Finding the strain along [001] under uniaxial stress that gives Si2Ge3Sn (I-4m2) the wanted uniaxial stress

I want to know at which strain along [001] under uniaxial stress the uniaxial stress of Si2Ge3Sn (I-4m2) comes to 0.437 GPa, within 0.090 GPa. To find out, I run PBE calculations in CP2K. The settings at which I am able to carry out runs are -1, -0.5, +0.5 and +1 %.

I begin at -0.5 %, which gives -0.443 GPa. My result is too low at this point. Since more stretching needs more tensile stress, the next setting should be +1 %. It gives 0.888 GPa. The linear estimate from the last two runs puts the target at about +0.49 %. The nearest setting I can use is +0.5 %, and there I get 0.440 GPa. The result is close enough to the target, so I end the search after three runs.